Problem: find the biaxial strain in the (0001) plane for which the calculated minimum direct gap of GaAlAs2 (P3m1) lies within 0.010 eV of 0.877 eV. Method: PBEsol, in VASP. Only the following settings are available for runs: -1.5, -0.75, 0, +0.75 and +1.5 %.

The first run, at 0 %, gives 0.809 eV. We are below the target and do not yet know in which direction the value rises, so a second run is made at -1.5 %. It yields 0.931 eV. Drawing a straight line through the last two results, we expect the target near -0.84 %. We run at -0.75 %, the closest setting available, and obtain 0.877 eV. This result is close enough to the target of 0.877 eV, and we stop here after three runs.